**Which pressure gives CdPbSeS (P-6m2) the volume per atom we want?**

The task is to find the pressure at which CdPbSeS (P-6m2) has a volume per atom of 27.403 Å³, within 0.200 Å³. I use PBE+D3(BJ) in GPAW 26.7.0 for the calculations. Runs are available at 0, 1.5, 3 and 6 GPa and at no other setting.

I start at 0 GPa and get 32.133 Å³. The current result is too high. I use the fact that pressure lowers the volume per atom to choose the side, and run 3 GPa. The result is 29.142 Å³. The linear estimate from the last two runs is about 4.7 GPa. I use 6 GPa, the nearest available setting, which gives 27.382 Å³. This meets the target of 27.403 Å³ within the tolerance, and the search stops.